A target density among crystals that contain nitrogen

Out of 9 crystals that contain nitrogen, one with a density of 14.0 g/cm³ is sought, within 0.3 g/cm³. Each candidate is calculated in turn with PBEsol in VASP. For each candidate, the mean atomic mass is already available:

```
candidate       mean atomic mass (u)
W3N4 (Pm-3m)                    86.8
GaAlN2 (Cc)                     31.2
Li3H3N2 (R-3m)                   6.5
Ga2AsN (R3m)                    57.1
TaVN2 (P4/mmm)                  65.0
GaAl3N4 (Pm)                    25.8
AlN (Cmc2_1)                    20.5
NaPtN (P4/nmm)                  77.4
GaAl3N4 (Cm)                    25.8
```

Among crystals that contain nitrogen, a higher mean atomic mass mostly goes with a higher density, according to earlier results. The search uses this as a guide.

GaAl3N4 (Cm) is calculated first. The result is 4.0 g/cm³.

The result is below the target. A crystal with a higher mean atomic mass is next, W3N4 at 86.8 u, and it gives 13.8 g/cm³.

This crystal meets the target, which ends the search after two runs.